Which of 9 crystals of space group R3m has an electronic permittivity of 5.2, within 0.3? Candidates are calculated one at a time with PBEsol in VASP. For each candidate, the minimum direct gap is already known from earlier calculations and is shown in the table.

\begin{tabular}{lr}
\hline
candidate & minimum direct gap (eV) \\
\hline
Al4AsP3 & 2.119 \\
SrTiO3 & 2.306 \\
Sc2AlInN4 & 1.526 \\
BaSrTi2O6 & 2.066 \\
Al4As3P & 1.997 \\
SrZrO3 & 3.803 \\
AgCSN & 2.524 \\
LiHO & 4.726 \\
KPCO & 3.550 \\
\hline
\end{tabular}

The choice was guided by earlier results for crystals of space group R3m, in which a larger minimum direct gap mostly comes with a lower electronic permittivity.

The first calculation is for AgCSN and gives 3.8. Because the result is too low, Al4As3P is calculated next, as its minimum direct gap of 1.997 eV is smaller. It gives 9.2. A straight line through the last two results puts the target at a minimum direct gap of about 2.387 eV. Of the candidates left, SrTiO3 comes nearest, with 2.306 eV, and it gives 6.3. Based on the results and the rule used to guide the search, the crystal sought should have a minimum direct gap between 2.306 eV and 2.524 eV. None of the remaining candidates falls within these limits, so the search was stopped. The nearest value came from SrTiO3 (6.3).